Using PBEsol in VASP 6.6.1, we calculated the effective electron mass for one candidate at a time in order to find which of 9 crystals that contain aluminium reaches 0.105 mₑ within 0.020 mₑ. The table below gives the band gap of every candidate as known from previous calculations.

| candidate | band gap (eV) |
|---|---|
| YAlInN3 (P2_1) | 2.000 |
| LuYAl2O6 (P4/mmm) | 2.897 |
| SrAl2Ge2O8 (P-3) | 3.789 |
| Al4Ga2Sb3As3 (Cm) | 0.332 |
| AlAuS2 (I-42d) | 0.729 |
| Al2CuAgSe4 (I-4) | 0.920 |
| Al2In3As5 (Cm) | 0.407 |
| Sc2Al5InO12 (R3) | 4.174 |
| Al2GaIn2As5 (Pm) | 0.377 |

Among crystals that contain aluminium, earlier results show that a larger band gap generally goes with a larger effective electron mass. This trend guided the choice of candidates.

We began with SrAl2Ge2O8, for which the effective electron mass was calculated to be 0.435 mₑ. Since the value was too high, Al2CuAgSe4 was calculated next, its band gap of 0.920 eV being smaller. The result was 0.112 mₑ. This crystal thus satisfies the target of 0.105 mₑ and concludes the search.